I looked for a crystal among 13 films with (11-20) faces that contain phosphorus with an ionisation energy of 5.491 eV within 0.050 eV, calculating one candidate at a time with HSE06 in VASP. The crystal structures had been relaxed with PBE before these calculations.

For each candidate, the band gap is known from previous calculations:

```
candidate            crystal structure                    film  band gap (eV)
In3As2P(11-20)                    P3m1                   8.6 Å           1.56
In6BiSb3P2(11-20)                    –   7 Å, P at the surface           0.84
Zn2Si2BiAsP2(11-20)                  –  8 Å, Bi at the surface           0.20
In4BiSbP2(11-20)                     –  9 Å, Bi at the surface           1.36
Al3AsP2(11-20)                    P3m1                   9.9 Å           1.60
Mg2Sn2As3P(11-20)                    –   9 Å, P at the surface           1.16
AlInP2(11-20)                      R3m                  16.2 Å           1.91
In2SbP(11-20)                     P3m1                   6.7 Å           1.30
GaCuPCl(11-20)                     R3m                   7.7 Å           2.87
Al3GaAs3P(11-20)                   R3m                  10.0 Å           1.52
In2PN(11-20)                      P3m1                   7.8 Å           1.21
AlInAsP(11-20)                     R3m                  12.4 Å           1.70
Al3As2P(11-20)                    P3m1                   4.0 Å           2.79
```

In earlier results for films with (11-20) faces that contain phosphorus, the ionisation energy was mostly higher where the band gap was larger. I took this as the guide for the search. The search begins with In4BiSbP2(11-20), whose ionisation energy is 4.938 eV. That is too low, so the next candidate has a larger band gap: AlInP2(11-20), at 1.91 eV. It gives 5.799 eV. A straight line through the last two results puts the target at a band gap of about 1.71 eV. Of those left, AlInAsP(11-20) comes nearest (1.70 eV), and it gives 5.500 eV. This crystal is the one being sought, so the search ends after three runs.